Which of 10 crystals of space group Pmm2 has a mean nearest-neighbour distance of 2.97 Å, within 0.03 Å? We calculate the mean nearest-neighbour distance with PBEsol in VASP, one candidate after another.

We start from the known mean atomic mass of the candidates, listed below.

| candidate | mean atomic mass (u) |
|---|---|
| NiIrSiGe | 87.9 |
| Ga5BSb5As | 86.9 |
| CsLuScAsC | 88.0 |
| Ag5Bi3Sb4 | 137.8 |
| TaPt2Mo | 166.8 |
| TiMoN2 | 43.0 |
| Zr3Ti3C2N4 | 41.4 |
| GaC2N | 26.9 |
| Ta2S5 | 74.6 |
| ZnGeCS | 45.5 |

Earlier results for crystals of space group Pmm2 show that those with a higher mean atomic mass mostly have a larger mean nearest-neighbour distance. This guides the choice of candidates.

For the first candidate, TiMoN2, the calculation yields 2.13 Å. Since the result is too low, the next candidate has a higher mean atomic mass. We choose Ag5Bi3Sb4 (137.8 u) and obtain 2.98 Å. The value lies within the tolerance, so this is the crystal in question and no further candidates need checking.